The task is to find which of 12 crystals that contain iodine has a formation energy of 0.28 eV/atom, within 0.04 eV/atom. The formation energy is calculated for one candidate at a time, with PET-OMat-S+D3(BJ) in UPET. Each candidate already has a calculated volume per atom. The values are as follows.

```
candidate           volume per atom (Å³)
Sb2SeSI2 (Pmc2_1)                 29.861
VI2Cl2 (Cmmm)                     27.871
BiAsS2I2 (Pmc2_1)                 28.468
CsRbCa2I6 (P4/mmm)                45.363
BiI3 (P-3)                        45.130
Be2BiI (P3m1)                     25.191
SnPbI4 (P2/m)                     41.084
CaCdI4 (C2/m)                     37.633
Rb2Au2I5Cl (Cm)                   37.801
Ca2BiI (P3m1)                     38.974
Rb2SnPbI6 (P4/mmm)                48.303
K4SnI6 (Pbam)                     40.077
```

Earlier results cover crystals that contain iodine. In them, a lower formation energy usually accompanies a larger volume per atom. That trend guides which candidate comes next.

The first candidate is CsRbCa2I6. Its formation energy comes out at -1.86 eV/atom. The result is below the target. So a crystal with a smaller volume per atom comes next: Be2BiI, at 25.191 Å³. It yields 0.28 eV/atom. That is the crystal looked for. No further candidates are needed.